A screen of crystals of space group P3m1 by minimum direct gap

Out of 12 crystals of space group P3m1, which one has a minimum direct gap of 1.3 eV (within 0.1 eV)? To find out, we calculated the minimum direct gap for the candidates one after the other, using HSE06 in PySCF. All crystal structures come from an earlier relaxation with r2SCAN. The table below lists the mean atomic mass of each candidate, which we already know.

| candidate | mean atomic mass (u) |
|---|---|
| Al2GaP3 | 36.1 |
| YScGaN3 | 40.9 |
| Cd2TeSe | 107.8 |
| BaTiO3 | 46.6 |
| LaScO3 | 46.4 |
| BaTiSe3 | 84.4 |
| In3BN4 | 51.4 |
| BaTiS3 | 56.3 |
| AlInSbP | 73.6 |
| BaTiTe3 | 113.6 |
| SiGe5 | 65.2 |
| GaAlN2 | 31.2 |

Earlier results for crystals of space group P3m1 show that those with a higher mean atomic mass mostly have a smaller minimum direct gap. We used this to guide which candidate to try. For Cd2TeSe, our first candidate, we get a minimum direct gap of 0.7 eV. This is lower than we want, so we went to BaTiSe3, whose mean atomic mass of 84.4 u is lower. We get 1.3 eV. This crystal fits the target of 1.3 eV, and the search ends after two runs.